I want the density of Co4PdPt3 (Pmmm) to come to 15.64 g/cm³, within 0.04 g/cm³, and I search for the pressure that achieves this with PBEsol calculations in VASP. For this exercise, runs are possible at 0, 4, 8, 12 and 16 GPa only.

I start at 0 GPa and get 14.98 g/cm³. The value so far is too low. Since pressure raises the density, I know which side to search on, and I try 4 GPa next. It gives 15.22 g/cm³. I fit a straight line to the last two runs and read off about 11.0 GPa. The run at 12 GPa, the nearest available setting, gives 15.66 g/cm³. The result lies within the tolerance, so I am done after three runs.